A search was made for the strain along [110] under uniaxial stress at which the density of Sr2TiSnO6 (Fm-3m) equals 5.72 g/cm³ to within 0.01 g/cm³, using PBEsol as implemented in GPAW. Only the settings 0, +1, +2 and +3 % can be examined, as the runs are restricted to these values.

The search begins at 0 %, where the value is 5.78 g/cm³.

Because stretching a crystal usually lowers its density, a result that is too high points to the side of the range where +2 % lies, and the run at that setting gave 5.72 g/cm³. This is close enough to the target of 5.72 g/cm³, and the search ended after two runs.